## The effective hole mass of Mo2TeS3 (Cm) as a function of strain along [001] under uniaxial stress, with a search for a target value

I look for the strain along [001] under uniaxial stress at which the effective hole mass of Mo2TeS3 (Cm) comes to 0.868 mₑ, within 0.006 mₑ, using PBE+D3(BJ) in GPAW. My calculations cover 0, +1, +2 and +3 % and nothing else.

The first run, at 0 %, gives 0.942 mₑ.

At the extreme setting used first, the computed value is too high. The remaining settings lie on a single side, and +1 % is taken next. It gives 0.910 mₑ.

A straight line through the last two runs reaches the target at about +2.3 %. The nearest available setting is +2 %, which gives 0.879 mₑ.

That moved in the right direction but fell short, so the next run is at +3 %, further on, with 0.848 mₑ.

No setting meets the tolerance. The target of 0.868 mₑ lies between the results for +2 % and +3 %, which are neighbours, but neither is close enough. The closest is +2 % with 0.879 mₑ, and a straight line between the two results reaches the target at about +2.4 %.